**The band gap of ZrO2 (P4_2/nmc) as a function of strain along [110] under uniaxial stress, and where it meets the target**

The aim here is a band gap of 3.978 eV for ZrO2 (P4_2/nmc), accurate to 0.009 eV, and the setting to vary is the strain along [110] under uniaxial stress. All runs use PBE in the unnamed plane-wave code. The calculations are limited to a fixed set of settings, namely -0.5, 0, +0.5 and +1 %, and no values in between are available.

The first run, at 0 %, gives 4.035 eV. The result lies above the target, and one run alone does not tell us the direction. At +1 % we get 3.951 eV. If we draw a straight line through the last two points, it meets the target near +0.68 %. We take +0.5 %, the closest setting we have, and obtain 3.996 eV. No available setting meets the tolerance. The target of 3.978 eV lies between the results for the neighbouring settings +0.5 % and +1 %, yet both miss it by too much. The nearest is +0.5 %, with 3.996 eV, and linear interpolation places the target at roughly +0.70 %.